The aim here is to find the biaxial strain in the (001) plane at which the band gap of Ba2HfTiO6 (P4mm) reaches 2.52 eV, within 0.01 eV. The calculations use LDA in GPAW. We took the crystal structures as relaxed beforehand with PBEsol. Calculations were possible only at -2.4, -1.2, 0, +1.2 and +2.4 %.

The search begins at +1.2 %, with a result of 2.35 eV. That is too low, and one run does not tell us which way to go, so a second run follows at 0 %. It gives 2.40 eV.

Going by a straight line through the last two runs, the target lies at about −2.9 %. So the next run is at −2.4 %, the nearest possible setting, which gives 2.52 eV. With this result inside the tolerance, we can stop the search.